Among 13 crystals that contain sulfur, we look for one whose volume per atom equals 26.74 Å³ within 0.40 Å³. Quantum ESPRESSO 7.5 calculates the volume per atom at the PBE level for one candidate at a time. The table below lists the known mean atomic mass of each candidate.

| candidate | structure | mean atomic mass (u) |
|---|---|---|
| Zr3HfS8 | P-4m2 | 59.05 |
| MgZn4Se4S | R3m | 63.38 |
| Zn3Hg3TeSe3S2 | P31m | 102.21 |
| GaIn2BiS6 | R3 | 70.07 |
| Be2SeS | P-4m2 | 32.26 |
| La2ZnNiS6 | R-3 | 59.43 |
| NaCu4S2O2 | P3m1 | 41.48 |
| CdZnS2 | R-3m | 60.48 |
| Cs2Al2SO3 | R-3m | 49.98 |
| Bi2SbTe2S | P-3m1 | 137.83 |
| MgPb2SeS2 | Immm | 96.97 |
| HfS2 | Pa-3 | 80.87 |
| Zn2Pb3Se2S3 | R3m | 100.65 |

Within crystals that contain sulfur, a higher mean atomic mass mostly means a larger volume per atom, as earlier results show. This trend steers the selection.

The first candidate is MgZn4Se4S, with a volume per atom of 23.44 Å³. The result falls short of the target. We move to a higher mean atomic mass and take HfS2 (80.87 u), which yields 20.78 Å³. Contrary to the guiding rule, HfS2 lands further from the target. The mean atomic mass does not decide the outcome alone, and we go on. To raise the value, we pick a crystal with a higher mean atomic mass, Bi2SbTe2S at 137.83 u. It gives 30.13 Å³. The result exceeds the target. We move to a lower mean atomic mass and take Zn3Hg3TeSe3S2 (102.21 u), which yields 26.62 Å³. This crystal satisfies the target of 26.74 Å³ within the tolerance, and the search closes after four runs.